## How to find the share of N replaced by C that gives Ta3NbN4O4 (Cm) a wanted gap between filled and empty levels

Our question is simple to state: what share of N replaced by C brings the gap between filled and empty levels of Ta3NbN4O4 (Cm) to 2.0 eV, to within 0.1 eV? Calculations with PBEsol in the unnamed plane-wave code will tell us. Runs are available at 0, 8.33, 12.5 and 25 % and at no other settings.

Our starting point is 25 %, which gives 0.0 eV. The value from the first run, made at the end of the range, is too low. The remaining settings all lie on one side, so 12.5 % comes next. It yields 0.2 eV. We are closer but not there yet. A run further on, at 8.33 %, gives 0.3 eV. That was a step the right way but too small. Going on to 0 % gives 2.0 eV. This lies within the tolerance, so we are done.